Matching a wanted band gap within a set of crystals that contain zinc

This brief records a search among 13 crystals that contain zinc for a band gap of 1.199 eV (tolerance 0.100 eV). Each candidate is calculated in turn with VASP at the LDA level. The crystal structures had been relaxed beforehand with PBEsol. For all candidates, the mean atomic mass is available in advance, as follows.

| candidate | structure | mean atomic mass (u) |
|---|---|---|
| ZnCdO2 | P3m1 | 52.45 |
| ZnS | P6_3mc | 48.72 |
| ZnHgSeS | R3m | 94.25 |
| Mn3Zn4Ni | Cmmm | 60.63 |
| ZnS | zinc blende | 48.72 |
| MgZn2CdSi2O8 | C2 | 32.26 |
| Zn3Al | P6_3/mmc | 55.78 |
| MgZn2CdO4 | Pm | 41.43 |
| Lu2Zn17 | R-3m | 76.92 |
| ZnTeH4N2 | P2_1 | 28.13 |
| Zn2HgO3 | R-3m | 63.22 |
| ZnSe | wurtzite | 72.18 |
| ZnCdW2O8 | P2 | 56.12 |

In earlier results for crystals that contain zinc, the mean atomic mass and the band gap mostly move in opposite directions, so that a higher mean atomic mass tends to accompany a smaller band gap. This informs the choice of candidate. Calculation begins with ZnCdW2O8, which gives 2.832 eV. Being too high, the last result points to a higher mean atomic mass. Lu2Zn17, with 76.92 u, is calculated next and gives 0.000 eV. Drawing a straight line through the last two points gives a mean atomic mass of approximately 68.11 u. Among the candidates not yet calculated, ZnSe (72.18 u) is nearest, and it gives 1.189 eV. With this result inside the tolerance, the crystal is identified and the search stops.